Target: a volume per atom of 17.4 Å³, within 0.5 Å³, among 10 crystals that contain tin. Each candidate is calculated in turn using MACE-MPA-0 in MACE.

The mean atomic mass of each candidate is already known and is listed below.

```
candidate    structure  mean atomic mass (u)
Li4Cd2PdSn      P4/mmm                 59.71
Ni2PdSn          F-43m                 85.63
PtSnPbC           P3m1                133.25
HfSiGe3SnN8         Pm                 46.80
Zr2HfSnTe8        P2/m                125.04
Ca2HfSnO6         P4mm                 47.34
CsKSnH6O6           R3                 26.18
Zr2HfSnS8          I-4                 61.34
Ba2ZrSnS6       P4/mmm                 67.70
SrHfSnPbO6      P4/mmm                 68.80
```

Earlier results suggest that, within crystals that contain tin, the volume per atom is mostly larger where the mean atomic mass is higher. This informs the next choice.

A first calculation, for PtSnPbC, gives 21.5 Å³.

That is too high. The next candidate has a lower mean atomic mass: Zr2HfSnTe8 (125.04 u), which gives 35.0 Å³.

Zr2HfSnTe8 runs against the expected trend and moves away from the target. Other factors besides the mean atomic mass play a part. The search continues. As the value is above the target, HfSiGe3SnN8 is chosen next for its lower mean atomic mass of 46.80 u. It yields 13.7 Å³.

A linear estimate from the last two results places the target near a mean atomic mass of 60.39 u. The closest remaining candidate is Li4Cd2PdSn, at 59.71 u, which gives 17.3 Å³.

Close enough to 17.4 Å³, so this crystal is the one looked for.